Here we search for the strain along [1-100] under uniaxial stress that brings the band gap of CsCu3S2 (P-3m1) to 1.83 eV, to within 0.01 eV. Each trial is a calculation with PBE+D3+SOC in SIESTA 5.4.2. The structures used here were not relaxed with the same method but had been relaxed beforehand with PBE. Only -4.5, -3, -1.5 and 0 % are available as settings for the runs, and any answer must be chosen from among them.

To get started, we calculate at 0 % and obtain 1.95 eV. Since the first run sat at the edge of the available settings and its value was too high, all remaining candidates lie on one side. Of these, -1.5 % comes next, and it gives 1.89 eV.

A straight line through the last two runs reaches the target at about -3.0 %. The nearest setting available is -3 %, and it gives 1.82 eV. The result lies within the tolerance, which means the search is finished. Reaching 1.83 eV took three runs.

For reference, here are all of these runs again, in the order they were made.

| strain (%) | band gap (eV) |
|---|---|
| 0 | 1.95 |
| -1.5 | 1.89 |
| -3 | 1.82 |